**Search over share of Ge replaced by Se for a target distance to the site's neighbours in GeO2 (rutile)**

Below, the share of Ge replaced by Se is varied for GeO2 (rutile) until its distance to the site's neighbours lies within 0.0008 Å of 1.9968 Å. The calculations were done in the unnamed plane-wave code with r2SCAN. Keep in mind that runs exist for 0, 6.25, 12.5 and 25 % only.

A first calculation at 25 % yields 2.0054 Å. The first run was made at an extreme setting, and the result was above the target. Only one side of the range is left to try. With 6.25 % the value is 1.9946 Å. Drawing a straight line through the last two results, we expect the target at about 10.1 %. The run at 12.5 %, the nearest setting we can use, gives 1.9966 Å. That is close enough to the target of 1.9968 Å, and the search ends after three runs.